Among 13 crystals that contain barium, one with a band gap of 3.62 eV, within 0.10 eV, is sought. Calculations with MS2 in VASP 6.6.1 are run one candidate at a time. The crystal structures were relaxed beforehand with another method, PBE. All candidates have a known mean atomic mass. The table gives these values.

```
candidate,structure,mean atomic mass (u)
Ba2TaAlO6,P4/mmm,58
BaSn2PbO6,Amm2,68
BaCu2O2,I4_1/amd,59
Ba3Mg2Bi3,P-4m2,136
BaZrO3,cubic perovskite,55
Ba2HfO4,I4/mmm,74
BaPd2SbP,P4mm,101
Ba2ScTaO6,Amm2,60
Ba2LaFeO6,Fm-3m,57
BaF2,Pnma,58
Ba2TaAlSe6,P4/mmm,96
BaCuSnTe4,I-4,119
BaPd2AsP,P4mm,91
```

We choose candidates using a trend in earlier results for crystals that contain barium. In these, the band gap is mostly smaller when the mean atomic mass is higher.

The first candidate is BaF2. Its band gap comes out at 7.30 eV. This is too high, so the next candidate has a higher mean atomic mass: BaPd2SbP, with 101 u. It gives 0.00 eV. By a linear estimate, the target needs a mean atomic mass of about 80 u. Among the remaining crystals, Ba2HfO4 is closest at 74 u. Its result is 3.63 eV. Ba2HfO4 gives 3.63 eV and meets the target. The search took three runs.